We now seek, among 12 crystals that contain tin, a crystal with a band gap of 1.23 eV, allowing 0.10 eV. The band gap is obtained with PBE in GPAW for one candidate after another. The geometry of each crystal comes from an earlier relaxation with PBEsol, which is a different method from the one used here. The following table lists the known mean atomic mass of every candidate.

| candidate | structure | mean atomic mass (u) |
|---|---|---|
| CuAg2Sn | Pmm2 | 99 |
| NaLaTiSnO6 | P4mm | 42 |
| BaSn2PbO6 | Imm2 | 68 |
| MgZn2SnO4 | P1 | 42 |
| Ca2HfSnO6 | P4/mmm | 47 |
| Ti2SnPb3O9 | P4mm | 65 |
| Si3Ge2SnN8 | Pm | 33 |
| Co3Cu3Sn2 | Pmm2 | 76 |
| Mg2GeSnN4 | Pc | 37 |
| VSnS4 | Cmmm | 50 |
| TiGe2SnO8 | Cmmm | 37 |
| GeSn3O8 | I-42m | 46 |

Within crystals that contain tin, earlier results show a higher mean atomic mass mostly paired with a smaller band gap, and this is what guides the choice here. The first candidate is Ca2HfSnO6, whose band gap comes out as 2.99 eV. Too high. Following the rule of thumb, we choose Co3Cu3Sn2, whose mean atomic mass of 76 u is higher, and find 0.00 eV. A linear estimate from the last two results places the target near a mean atomic mass of 64 u. The closest candidate left is Ti2SnPb3O9, with 65 u. It yields 1.66 eV. Joining the last two results by a straight line, we expect the target at a mean atomic mass of about 68 u. Among those left, BaSn2PbO6 (68 u) is nearest and gives 1.25 eV. Its result lies within the tolerance of the target, so this is the crystal sought, found after four runs.